## Which of the crystals that contain rubidium has the wanted minimum direct gap?

This search looks among 11 crystals that contain rubidium for a minimum direct gap of 2.1 eV within 0.2 eV. Candidates are taken one by one, and each is calculated with PBE0@PBE in GPAW. All calculations start from structures previously relaxed with r2SCAN.

The table gives the known mean atomic mass of every candidate.

```
candidate,structure,mean atomic mass (u)
RbTaN2,R-3m,73.61
Rb2SnI4BrCl,I4mm,101.40
Rb2HfI6,Fm-3m,123.43
Rb3AuO,Pm-3m,93.87
Rb2GePbO4,C2,64.35
CsRbGe2Br6,Pm,84.31
Rb2CO3,P6_3/mcm,38.49
RbI,rock salt,106.18
Cs2RbBiCl6,Fm-3m,77.30
Rb2PtI6,Fm-3m,125.27
Cs2RbBiF6,Fm-3m,67.43
```

The choice is guided by earlier results for crystals that contain rubidium, in which a higher mean atomic mass mostly goes with a smaller minimum direct gap.

First, RbTaN2 is calculated, with a result of 3.5 eV.

The value is too high. Rb3AuO, whose mean atomic mass is higher at 93.87 u, comes next and gives 2.2 eV.

This crystal therefore meets the target of 2.1 eV, and the search is complete.